## Finding a crystal with a set phonon-limited resistivity at 300 K among crystals of the Cu3Au type

Among 11 crystals of the Cu3Au type, I am looking for one with a phonon-limited resistivity at 300 K of 8.3 μΩ cm, within 0.3 μΩ cm. I calculate the phonon-limited resistivity at 300 K one candidate at a time with r2SCAN in the unnamed code.

Earlier calculations already provide the Fermi velocity of each candidate. I list these values here.

| candidate | mean Fermi velocity (×10⁵ m/s) |
|---|---|
| HfRh3 | 4.70 |
| TiRh3 | 4.42 |
| HfAl3 | 8.50 |
| TiIr3 | 4.88 |
| NiW3 | 5.50 |
| NbIr3 | 6.56 |
| AgMo3 | 6.88 |
| InPt3 | 4.15 |
| YAl3 | 8.56 |
| LuIn3 | 8.31 |
| TaRu3 | 5.10 |

Earlier results for crystals of the Cu3Au type indicate that the phonon-limited resistivity at 300 K tends to be lower when the Fermi velocity is higher, so I chose candidates with this in mind.

1. First I calculated AgMo3, and the phonon-limited resistivity at 300 K is 12.1 μΩ cm.
2. Above target, so the next candidate is YAl3, with a higher Fermi velocity of 8.56 ×10⁵ m/s. It gives 8.2 μΩ cm.

This is the crystal I was looking for, so the search ends after two runs.